### Search over strain along [11-20] under uniaxial stress for a chosen volume per atom of Si7SnC8 (P3m1)

For Si7SnC8 (P3m1), the strain along [11-20] under uniaxial stress that gives a volume per atom of 11.181 Å³, within 0.020 Å³, is sought with PBE calculations in VASP 6.6.1. The search is limited to runs at -3, -1.5, 0, +1.5 and +3 %.

The search starts at -3 % and gets 10.946 Å³. So far the result is too low, and stretching a crystal usually gives it more volume. The search therefore moves to 0 %: 11.186 Å³. That is close enough to 11.181 Å³, within tolerance, so no further run is made. By interpolation, about -0.06 % would give exactly 11.181 Å³.